Among 17 point defects in crystals that contain oxygen, which one reaches a change in volume per atom of 2.41 %, within 0.40 %? We calculate the change in volume per atom with CHGNet 0.3.0 in the chgnet package, candidate by candidate.

Earlier calculations give the distance to the site's neighbours of each candidate. The table lists these values.

```
candidate  crystal structure                      defect  mean distance to neighbours (Å)
CuAuO                   Cmme  Pb-doped, cell of 24 atoms                           2.4397
SnO2                P4_2/mnm  Ru-doped, cell of 24 atoms                           2.0285
Ta2O5                   Cmmm                        5% F                           2.0522
HfTi3O8                 Immm   V-doped, cell of 36 atoms                           1.9694
MgZn7O8                 Amm2                     6.25% N                           1.9896
Li7TaO6                   R3                     16.7% N                           2.0917
CoAgO2              P6_3/mmc                      25% Zn                           2.0433
AlCuO2              P6_3/mmc  Se-doped, cell of 32 atoms                           2.0477
La2O3                  P-3m1                     16.7% P                           2.9233
SiGeN2O                   Cm   B-doped, cell of 30 atoms                           1.5615
Al2O3                   Pnnm                     16.7% P                           2.3167
SrZrO3      cubic perovskite                     4.17% N                           2.0753
HfMnO3                   R3c  Cu-doped, cell of 40 atoms                           2.5192
RuO2                  rutile                     6.25% F                           2.1135
Li2TaSbO6                 R3  Ti-doped, cell of 40 atoms                           1.9864
HfO2                  Pca2_1                     12.5% N                           2.1991
ScNbPb2O6               Amm2                     16.7% N                           2.2234
```

Earlier results for point defects in crystals that contain oxygen show a trend. Those with a larger distance to the site's neighbours mostly have a larger change in volume per atom. We use this to guide the choice. First candidate: Ta2O5 with 5% F, with a change in volume per atom of 0.66 %. The result is too low. HfO2 with 12.5% N has a larger distance to the site's neighbours, namely 2.1991 Å. It comes out at 1.39 %. Drawing a straight line through the last two results gives about 2.4044 Å for the distance to the site's neighbours. Of those left, Pb-doped CuAuO (2.4397 Å) is nearest: 5.59 %. Linear estimate from the last two results: distance to the site's neighbours about 2.2575 Å. Closest remaining candidate ScNbPb2O6 with 16.7% N (2.2234 Å) gives 2.23 %. ScNbPb2O6 with 16.7% N meets the target, with 2.23 %. The search took four runs.